Among 11 crystals of space group R32 that contain oxygen, the aim was to find one with a band gap of 4.6 eV, within 0.1 eV. Each candidate was calculated separately with PBEsol in Quantum ESPRESSO. For the geometry, structures that had previously been relaxed with PBE were used. For all candidates, the mean atomic mass was already available, as shown in the table.

```
candidate  mean atomic mass (u)
ScGaO3                       33
MgHfAl2O6                    35
SnO2                         50
CO2                          15
GeO2                         35
SrZrAl2O6                    33
SiO2                         20
GaInO3                       47
CaZrAl2O6                    28
BaAl2B2O7                    27
YAl2BiO6                     45
```

Since earlier results for crystals of space group R32 that contain oxygen mostly paired a higher mean atomic mass with a smaller band gap, this was used to decide which candidate to try.

The first calculation was for MgHfAl2O6, and the result was 3.8 eV. Because the result was too low, the search turned to a lower mean atomic mass. CaZrAl2O6, with a mean atomic mass of 28 u, gave 3.7 eV. The result for CaZrAl2O6 did not follow the rule of thumb and moved away from the target. Other factors besides the mean atomic mass must have played a part, and the search went on. To bring the value up, a candidate with a lower mean atomic mass was needed. The choice was SiO2, at 20 u, and its result was 5.6 eV. A linear estimate from the last two results placed the target at a mean atomic mass of about 24 u. The nearest candidate left was BaAl2B2O7 (27 u), which gave 4.6 eV. This was the crystal that was being looked for, so the search ended.